# Finding the strain along [11-20] under uniaxial stress that gives SiC (R3m) a chosen volume per atom

The question here is at which strain along [11-20] under uniaxial stress the volume per atom of SiC (R3m) reaches 10.489 Å³, within 0.008 Å³. We answer it with calculations using PBE in Quantum ESPRESSO 7.5. Keep in mind that runs exist for -0.75, 0, +0.75 and +1.5 % only.

The first run, at +1.5 %, gives 10.597 Å³. Given that the value is too high and that stretching a crystal usually gives it more volume, the appropriate next setting is +0.75 %. It yields 10.542 Å³. A linear estimate from the last two runs puts the target near +0.03 %. We use the closest available setting, 0 %, and get 10.486 Å³. This is within the tolerance, so the search stops here.

For reference, all of these runs are collected in the following table, in the order they were carried out.

```
strain (%)  volume per atom (Å³)
1.5                       10.597
0.75                      10.542
0                         10.486
```